I want to know at which biaxial strain in the (100) plane the static permittivity of Mg2ZnO3 (I4/mmm) reaches 14.52, within 0.08. I answer this with PBEsol calculations in VASP 6.6.1. The available runs cover -1, -0.5, 0, +0.5 and +1 % and nothing in between.

The first run, at −1 %, gives 13.06. My first run used a setting at one end of the available range, and the value came out too low. That left only the settings on one side. I ran −0.5 % next, and it gave 13.37. Drawing a straight line through the last two results puts the target at about +1.35 %. At +1 %, the nearest setting I can use, the result is 14.57. This lies close enough to the target of 14.52, and I stopped after three runs.

Each run discussed in this entry appears in the following table, in the order it was made.

```
strain (%),static relative permittivity
-1,13.06
-0.5,13.37
1,14.57
```